**Finding the strain along [110] under uniaxial stress that gives Sr4As2O (I4/mmm) a target volume per atom**

At what strain along [110] under uniaxial stress does the volume per atom of Sr4As2O (I4/mmm) reach 26.658 Å³, within 0.030 Å³? We answer this with PBEsol calculations in VASP 6.6.1. Calculations can only be run at the following settings: -1.5, 0, +1.5 and +3 %.

The run at 0 % comes out at 26.859 Å³. Stretching a crystal usually gives it more volume, as is well established. With the value too high, the search moves to -1.5 % and obtains 26.655 Å³.

That meets the tolerance, and the search finishes after two runs. By interpolation, the value 26.658 Å³ itself lies at about -1.48 %.